Candidates: 12 crystals that contain carbon. Wanted: a basal-plane Drude plasma energy of 5.253 eV, tolerance 0.100 eV. The basal-plane Drude plasma energy is computed candidate by candidate with r2SCAN in the unnamed plane-wave code. The following table gives the Fermi velocity of each candidate. All values come from earlier calculations.

| candidate | structure | mean Fermi velocity (×10⁵ m/s) |
|---|---|---|
| TiWC2 | P-4m2 | 5.160 |
| WSiC2 | P-4m2 | 4.061 |
| Hf2CN | P-3m1 | 5.838 |
| TaNbC2 | R-3m | 7.680 |
| ZrHfAsC | P3m1 | 3.274 |
| TiNbCN | P4/mmm | 7.749 |
| ZrTiC | R3m | 3.240 |
| Ta2AlC | R3m | 6.111 |
| TaNbC2 | P4/mmm | 9.059 |
| VAlC2 | R-3m | 5.673 |
| VMoC2 | R3m | 3.495 |
| ZrNbC2 | R-3m | 6.585 |

Known trend for crystals that contain carbon: Fermi velocity and basal-plane Drude plasma energy mostly rise together. The choice of candidates follows this. The search starts with TiNbCN, which gives 7.423 eV. The value is too high, so the search moves to a lower Fermi velocity. TiWC2 has 5.160 ×10⁵ m/s, and its result is 5.292 eV. The target was 5.253 eV. This crystal meets it. No further candidates are needed.